A formation energy of -1.5046 eV/atom, within 0.1000 eV/atom, is sought among 8 crystals that contain germanium. Candidates are calculated one after another with SevenNet-l3i5 in SevenNet. The following table shows the volume per atom for each candidate, taken from earlier calculations.

\begin{tabular}{lr}
\hline
candidate & volume per atom (Å³) \\
\hline
Zr3GeO8 (Immm) & 12.4 \\
CoPtGe2 (Pmc2\_1) & 14.9 \\
Zr3GeO8 (P2/m) & 12.4 \\
GeO2 (P6\_422) & 16.8 \\
TiCr2Ge6 (C222) & 14.8 \\
LuYGe2O7 (C2) & 14.1 \\
Si2Ge3Sn3 (P3m1) & 27.1 \\
CuGeP2 (I-42d) & 19.2 \\
\hline
\end{tabular}

In crystals that contain germanium, the volume per atom and the formation energy mostly rise together, as earlier results show. Those with a larger volume per atom thus tend to have a higher formation energy. This guided the search.

The first candidate is LuYGe2O7. Its formation energy is -2.6296 eV/atom. The result is below the target. So the next candidate has a larger volume per atom: CuGeP2, at 19.2 Å³. It gives -0.0714 eV/atom. A straight line through the two latest results points to a volume per atom near 16.3 Å³. GeO2 has a volume per atom of 16.8 Å³, the closest among those left. The result is -1.5565 eV/atom. This crystal is the one sought. The search needed three runs in total.